Picking one of the films with (010) faces by its electron affinity

The task: among 13 films with (010) faces, find one whose electron affinity is 1.553 eV, within 0.060 eV. We run HSE06@PBE in GPAW for one crystal at a time. Before these calculations, the structures had been relaxed with PBEsol. The table below lists the band gap for every candidate, taken from earlier calculations.

```
candidate,crystal structure,film,band gap (eV)
AlBN2(010),Pmc2_1,10.0 Å,3.29
Al2InAs2P(010),Cm,4.1 Å,2.60
ZrHfO4(010),Pmmn,5.4 Å,4.31
GaIn2AsP2(010),Imm2,12.3 Å,1.58
Cd2SeS(010),Pmc2_1,21.9 Å,1.79
Ga2InP3(010),Imm2,5.9 Å,0.82
AlGaInAs3(010),Cm,4.1 Å,2.30
ZnCd2Te3(010),Imm2,6.7 Å,2.28
Al2GaInP4(010),Cm,3.9 Å,2.75
SiSn(010),Amm2,"16.9 Å, H-capped",1.31
Al2GaAs3(010),Imm2,12.1 Å,1.62
Mg3ZnO4(010),C2/m,6.0 Å,3.22
AlIn2N3(010),Imm2,20.3 Å,1.55
```

Earlier results give us a rule of thumb for films with (010) faces. When the band gap is larger, the electron affinity is mostly smaller. This guides which candidate we try. Our first calculation is for Cd2SeS(010). It gives 4.461 eV. That is too high. So next we pick a crystal with a larger band gap: ZrHfO4(010), at 4.31 eV. It gives 1.524 eV. This is the crystal we were looking for.